At what pressure does the density of ZrSiSe4 (P-4m2) come to 5.553 g/cm³ (within 0.010 g/cm³)? To find out, we ran PBEsol calculations in VASP 6.6.1. The available settings are 0, 1, 2 and 4 GPa, and no others can be run.

Our first run is at 0 GPa, with a result of 5.407 g/cm³. We know that pressure raises the density. With the current value too low, that points toward 2 GPa, which comes out at 5.556 g/cm³. This is close enough to the target of 5.553 g/cm³, which ends the search after two runs. Interpolated between the runs, exactly 5.553 g/cm³ falls at about 1.96 GPa.